The question addressed was at what strain along [001] under uniaxial stress the volume per atom of SiC (zinc blende) would be 10.30 Å³, with a tolerance of 0.01 Å³. It was answered by a series of PET-OMAD-S calculations in UPET. Runs were possible only at the following settings: -3, -2, -1 and 0 %.

A first calculation was carried out at 0 % and gave 10.35 Å³. The current value was too high, and because stretching a crystal usually gives it more volume, the search turned to the side this implied. At -1 % the result was 10.30 Å³. With 10.30 Å³ at -1 %, the target of 10.30 Å³ was met. In total, two runs were made.